Target: a band gap of 5.1 eV, within 0.2 eV, among 13 crystals that contain silicon. Each candidate is calculated in turn with PBEsol in ABINIT. Relaxation of the crystal structures had been carried out with LDA beforehand.

Known values of mean atomic mass for all candidates are given in the following table.

| candidate | structure | mean atomic mass (u) |
|---|---|---|
| SiGeSn2 | Pmm2 | 85 |
| SiO2 | P6_222 | 20 |
| Si2SnO6 | C222 | 30 |
| HfSi2O6 | C222 | 37 |
| TiSi | Pnma | 38 |
| Mg2SiGeO6 | R3 | 25 |
| TiSi | zinc blende | 38 |
| TiSi7C8 | P3m1 | 21 |
| SiC | P6_3mc | 20 |
| HfSi7C8 | P3m1 | 29 |
| SiGeSn2O8 | C2/m | 39 |
| SiGePb2O8 | C2/m | 54 |
| SiSnC3 | R3m | 37 |

Earlier results for crystals that contain silicon show that those with a higher mean atomic mass mostly have a smaller band gap. This guides the choice of candidates.

Starting with SiGePb2O8 gives a band gap of 0.2 eV.

Too low. Moving to a lower mean atomic mass, the next candidate is SiO2 (20 u), which gives 5.6 eV.

The value is above target. A higher mean atomic mass should help, so Mg2SiGeO6 (mean atomic mass 25 u) was run next and gives 4.9 eV.

The crystal meets the requirement, so no further candidates are checked. Total: three runs.